The aim of this part of the work was to locate the strain along [1-100] under uniaxial stress for which the density of SiC (R3m) equals 3.17 g/cm³ within a tolerance of 0.01 g/cm³. The calculations were carried out with MEAM in LAMMPS 22 Jul 2025. Since runs are possible only at -3, -1.5, 0, +1.5 and +3 %, the answer is restricted to these values.

At +1.5 %, the initial run gives 3.19 g/cm³. It is known that stretching a crystal usually lowers its density. As the current result was too high, this pointed to +3 % as the next setting, and the run there gave 3.17 g/cm³. This value lies within the tolerance, so the search was complete after two runs.